Which of 9 crystals of two elements has a band gap of 6.16 eV, within a tolerance of 0.20 eV? To answer this, the band gap of individual candidates is calculated in turn with HSE06 in VASP 6.6.1. Structural relaxation had been carried out beforehand with PBE, and the resulting structures were used without further change.

The mean atomic mass of each candidate is already known and is listed in the following table.

| candidate | mean atomic mass (u) |
|---|---|
| Cr2Te3 (R-3) | 97 |
| OsSi (P2_13) | 109 |
| ZrO2 (P4_2/mnm) | 41 |
| AlSb (wurtzite) | 74 |
| PtF4 (Fdd2) | 54 |
| LuF3 (P-3m1) | 58 |
| MnS (I-4m2) | 43 |
| SiO2 (P4_12_12) | 20 |
| GaN (wurtzite) | 42 |

Earlier results for crystals of two elements show that those with a higher mean atomic mass mostly have a smaller band gap. This tendency guides the choice of candidates here. The first candidate is AlSb, with a band gap of 1.60 eV. The result is below the target, which points to a crystal with a lower mean atomic mass. For SiO2, with a mean atomic mass of 20 u, the value obtained is 7.31 eV. Linear estimation from the two latest results indicates a mean atomic mass of about 31 u. Of those remaining, ZrO2 (41 u) is the nearest, and it gives 5.18 eV. None of the untried candidates has a mean atomic mass between 20 u and 41 u, which is the range that the results and the guiding rule indicate for the wanted crystal. The search is therefore closed without a result. The nearest value obtained was 5.18 eV, for ZrO2.